**Locating a crystal with a set maximum zone-centre phonon frequency without LO shift among crystals that contain cadmium**

Which of 13 crystals that contain cadmium has a maximum zone-centre phonon frequency without LO shift of 307.7 cm⁻¹, within 30.0 cm⁻¹? Candidates are run in turn with SevenNet-l3i5 in SevenNet. For each candidate, the mean nearest-neighbour distance from earlier calculations is as follows.

```
candidate   structure  mean nearest-neighbour distance (Å)
SrCd2Sb2        P-3m1                               3.0201
NbGaCd2O6      P4/mmm                               2.0908
In8CdAu          C222                               2.9034
Cd2AuPtGe2       R-3m                               2.7092
MgZn2Cd3O6         Cm                               2.0715
MgAl4CdO8       F-43m                               1.9614
CdS          wurtzite                               2.5713
CdHgO2            R3m                               2.2445
RbCd2BO3F2        R32                               1.9114
Zn2CdHg3O6       P3m1                               2.1117
LiDy4MnCd2       R-3m                               3.1039
ThCdSe3          Cmcm                               2.8537
Zn4CdSnO6          Cm                               2.0380
```

Earlier results for crystals that contain cadmium show that those with a larger mean nearest-neighbour distance mostly have a lower maximum zone-centre phonon frequency without LO shift. This guides the choice of candidates.

First candidate: MgZn2Cd3O6. Calculated maximum zone-centre phonon frequency without LO shift: 518.2 cm⁻¹. This is too high, so a crystal with a larger mean nearest-neighbour distance is next: CdS, with 2.5713 Å. It gives 272.6 cm⁻¹. The value falls short of the target. Next is CdHgO2, which has a smaller mean nearest-neighbour distance (2.2445 Å). Result: 406.8 cm⁻¹. Result of three runs: the target of 307.7 cm⁻¹ was not reached. According to the data collected and the rule used to choose candidates, the wanted crystal should have its mean nearest-neighbour distance between 2.2445 Å and 2.5713 Å. No untried candidate lies in that interval. The nearest value was 272.6 cm⁻¹, for CdS.